Adjustment of the share of Cd replaced by Hg for a chosen Debye temperature of CdSe (wurtzite)

The question here is at which share of Cd replaced by Hg the Debye temperature of CdSe (wurtzite) reaches 148.60 K, within 2.00 K. I answered it with PBEsol calculations in VASP. I could run the calculations only at the following settings: 0, 16.7, 66.7, 83.3 and 100 %.

I began at 100 %, which gave 143.73 K.
At the extreme setting used first, the result came out too low. This left settings on one side only, and the following run, at 66.7 %, gave 152.65 K.
According to a linear estimate, the target lies at about 82 %. The run at 83.3 %, as close to this as the settings allow, gave 148.03 K.
Since this value lies within the tolerance, no further runs were needed, and the search took three runs in total.

The runs described above are listed below in the order in which I carried them out.

<table>
<tr><th>share replaced (%)</th><th>elastic Debye temperature (K)</th></tr>
<tr><td>100</td><td>143.73</td></tr>
<tr><td>66.7</td><td>152.65</td></tr>
<tr><td>83.3</td><td>148.03</td></tr>
</table>